Search over strain along [0001] under uniaxial stress for a chosen refractive index at 589 nm of PbTe (NiAs type)

I want the strain along [0001] under uniaxial stress that brings the refractive index at 589 nm of PbTe (NiAs type) to 4.95, within 0.01, and I find it through PBEsol calculations in VASP 6.6.1. The workflow only runs at a fixed set of settings, so I can choose among -2, -1, 0, +1 and +2 % and no other values.

At +1 %, the first calculation yields 4.93. This is too low. To learn which way to move, I run a second point at 0 %, which gives 4.92. The straight line through the last two results crosses the target at about +3.0 %. At the nearest setting, +2 %, I get 4.95. With that, the target is met and no further runs are needed.